The aim here is to find the pressure at which the density of NiSi2 (fluorite) comes to 5.24 g/cm³, within 0.02 g/cm³. Each step is a PET-MAD-S 1.6 calculation run in UPET 0.3.1. Calculations are available only at 0, 4, 8 and 12 GPa, so the answer has to be one of these settings.

The search opens with a run at 0 GPa, which gives 4.93 g/cm³. Because pressure raises the density and the current value is too low, the search moves to 4 GPa. The result there is 5.04 g/cm³. The linear estimate from the last two runs is about 11.3 GPa. The nearest setting we can use is 12 GPa, giving 5.24 g/cm³. The result is therefore acceptable and no further runs are needed.